**Matching a required minimum direct gap within crystals that contain boron**

We search 11 crystals that contain boron for one with a minimum direct gap of 4.179 eV to within 0.200 eV, computing each candidate in turn with PBEsol in VASP.

For each candidate, the mean nearest-neighbour distance is known from earlier calculations and is listed below.

```
candidate	structure	mean nearest-neighbour distance (Å)
Ga2InB2P5	I-4m2	2.180
LaScB2S6	R-3	1.995
KZn2BCl2O3	R32	1.896
Be3B2O6	P4_2/mnm	1.541
B4SbAs2P	P-42m	2.048
BN	rock salt	1.742
NaAgB2H8	P3m1	1.371
KBe2BO3F2	R-3c	1.598
Al2InBP4	Cm	2.200
ScB3N4	Cm	1.550
Al3B2As5	R3m	2.241
```

Guided by earlier results for crystals that contain boron, in which the minimum direct gap is mostly smaller where the mean nearest-neighbour distance is larger, the search proceeds accordingly.

The search begins with Be3B2O6. Its calculated minimum direct gap is 7.837 eV. To lower the result, the search moves to a larger mean nearest-neighbour distance with LaScB2S6 (1.995 Å), which gives 2.014 eV. From a straight line through the latest two points, the target corresponds to a mean nearest-neighbour distance of about 1.826 Å. We calculate KZn2BCl2O3 (1.896 Å), the closest match, and obtain 4.183 eV. The search concludes with this crystal, which matches the target.